## Matching a set Debye temperature within a group of crystals of space group P-3m1

We search 13 crystals of space group P-3m1 for a Debye temperature of 243 K, within 20 K. Each candidate needs its own calculation. These use PBE in VASP.

We start from known values. The table shows the volume per atom of each candidate, taken from earlier calculations.

| candidate | volume per atom (Å³) |
|---|---|
| Mg2SnSe3 | 23.341 |
| ScIn3O6 | 13.649 |
| Sr2CaO3 | 16.447 |
| YAl2N3 | 10.517 |
| Ga2O3 | 11.753 |
| ScAl2GaO6 | 10.259 |
| Al3Rh2Ru | 13.459 |
| YGa2N3 | 11.438 |
| YIn2N3 | 13.600 |
| CsNaI2 | 46.166 |
| ScAl2Ru3 | 14.561 |
| ScAlCu2O4 | 11.694 |
| BaCd2As2 | 28.447 |

We know something about crystals of space group P-3m1 from earlier results. When their volume per atom rises, their Debye temperature mostly falls. So a candidate with a larger volume per atom likely has a lower Debye temperature.

First comes YAl2N3. The calculated Debye temperature is 735 K.

We are above the target. Next is CsNaI2, with a larger volume per atom of 46.166 Å³. Its result is 108 K.

This is too low. So we pick a crystal with a smaller volume per atom: BaCd2As2, with 28.447 Å³. It gives 227 K.

The tolerance is met. We have found the crystal we were looking for.